## Search over pressure for a target volume per atom of MoTeO6 (P4/mbm)

Search over pressure for MoTeO6 (P4/mbm). Target volume per atom: 11.8 Å³ within 0.1 Å³. Each run is an r2SCAN calculation in VASP. The available settings are 0, 5, 10, 15 and 20 GPa. No others can be run.

Run 1, at 20 GPa: 11.6 Å³. The result is too low. From physics, pressure lowers the volume per atom. That points to 10 GPa as the next setting. 10 GPa gives 12.1 Å³.

The last two points on a straight line give about 16.0 GPa for the target. The run goes to 15 GPa, the nearest option, and gives 11.8 Å³. This is close enough. The search is complete after three runs.